This section finds the strain along [100] under uniaxial stress that gives FeAs2 (Pnnm) a lattice thermal conductivity at 300 K of 40.6 W/(m K). The tolerance is 0.4 W/(m K). PBEsol calculations in VASP are used. Only the settings -3, -1.5, 0, +1.5 and +3 % can be used.

A first calculation at 0 % yields 37.8 W/(m K). The value is too low, and the direction is not yet known. A run at −1.5 % gives 40.0 W/(m K).

The step helped but was not enough. A run further on, at −3 %, gives 40.9 W/(m K). This lies within the tolerance. The search stops here, after three runs. An interpolation between runs puts the exact value of 40.6 W/(m K) at about −2.50 %.